### Candidates among crystals of space group R3m for a required formation energy

A formation energy of 0.254 eV/atom, to within 0.020 eV/atom, is sought among 9 crystals of space group R3m. One candidate at a time is calculated with PBE+D3(BJ) in GPAW 26.7.0.

The mean atomic mass of each candidate is already known and is listed below.

| candidate | mean atomic mass (u) |
|---|---|
| InAuTeS | 118 |
| GaInTe2 | 110 |
| CdPbTeSe | 132 |
| GaInS2 | 62 |
| Ga2Te2S | 85 |
| TaS2 | 82 |
| BiSb7Te12 | 130 |
| SnPbBi2 | 186 |
| GaInSe2 | 86 |

In earlier results for crystals of space group R3m, the mean atomic mass and the formation energy mostly rise together: a higher mean atomic mass is accompanied by a higher formation energy. The choice of candidates follows this trend. The first crystal calculated is TaS2, with a formation energy of -1.187 eV/atom. The value falls short of the target. Next, SnPbBi2 is chosen for its higher mean atomic mass (186 u), and 0.244 eV/atom is obtained. This is the crystal that was sought, and the search ends after two runs.